**Searching crystals that contain hafnium for a given bulk modulus**

The question is which of 12 crystals that contain hafnium has a bulk modulus of 239.4 GPa, within 6.0 GPa. I calculated the bulk modulus with PET-OMAD-S in UPET, one candidate at a time.

From earlier calculations we already know the formation energy of every candidate:

```
candidate,structure,formation energy (eV/atom)
ZrHfGa,Ima2,-0.474
HfNbSiC,R3m,-0.669
HfSnSe,P4/nmm,-0.765
Hf2Be2AlSb,P-6m2,-0.221
ZrHf5N6,C2/m,-1.948
Hf3Cu4As2,P-62m,-0.522
HfV2Si6,C222,-0.540
Zr3Hf2VN6,P3m1,-1.754
Hf3BC2,I4/mmm,-0.788
ZrHf2CN2,Imm2,-1.695
Hf3Pd5,P4/mmm,-0.794
HfWS4,Cmmm,-0.905
```

Looking at earlier results for crystals that contain hafnium, those with a higher formation energy tend to have a lower bulk modulus. I used that to pick candidates.

ZrHf5N6 comes first, at 260.5 GPa. That's above the target. Next is Zr3Hf2VN6, whose formation energy is higher at -1.754 eV/atom, and it gives 248.3 GPa. Drawing a straight line through the previous two points, the target should be near a formation energy of -1.612 eV/atom. The nearest remaining candidate is ZrHf2CN2, at -1.695 eV/atom, which gives 241.7 GPa. This one meets the target of 239.4 GPa, so the search ends here after three runs.